For Pt3Se5S (P3m1), the biaxial strain in the (0001) plane is sought at which the mean nearest-neighbour distance equals 2.528 Å within 0.001 Å. The search uses PBE+D3(BJ) as implemented in VASP. Runs may be carried out at 0, +1, +2 and +3 %, and at no other settings.

The first run, at 0 %, gives 2.501 Å. It is known that stretching a crystal usually moves its atoms apart. With the present value too low, the search therefore moves to +1 %, which returns 2.510 Å. The last two points, joined by a straight line, meet the target at around +3.0 %. Taking the nearest available setting, +3 %, the result is 2.528 Å. That lies within tolerance of the target of 2.528 Å, and the search stops after three runs.